At what biaxial strain in the (11-20) plane is the minimum direct gap of Y2O3 (R-3c) equal to 4.534 eV, within 0.005 eV? We answer with PBE runs in Quantum ESPRESSO 7.5. We may compute the crystal at -2.4, -1.6, -0.8 and 0 % and at no other setting.

At 0 %, the first run gives 4.638 eV. An end setting was used first and its value is too high. Only one side is left to search, and -1.6 % comes next, with 4.573 eV. A linear estimate gives about -2.56 %. The nearest setting that can be run is -2.4 %. It gives 4.531 eV. This lies within the tolerance, so the search ends after three runs.